Target mean nearest-neighbour distance of Ti3CN2 (P-3m1) and the corresponding shear strain between [0001] and [11-20]

At what shear strain between [0001] and [11-20] does Ti3CN2 (P-3m1) have a mean nearest-neighbour distance of 2.073 Å, within 0.001 Å? This is determined by calculation, using GFN1-xTB in tblite. The settings that can be calculated are 0, +1.5, +3 and +4.5 %. Values in between cannot be run.

We began at 0 %, which gives 2.089 Å.

Because the first setting was at the edge of the range and its value was too high, the remaining settings all lie in one direction. +1.5 % follows and returns 2.081 Å.

A straight line through the last two runs suggests +3.0 %. The nearest setting that can be used is +3 %, giving 2.073 Å.

The value falls within tolerance, which concludes the search after three runs.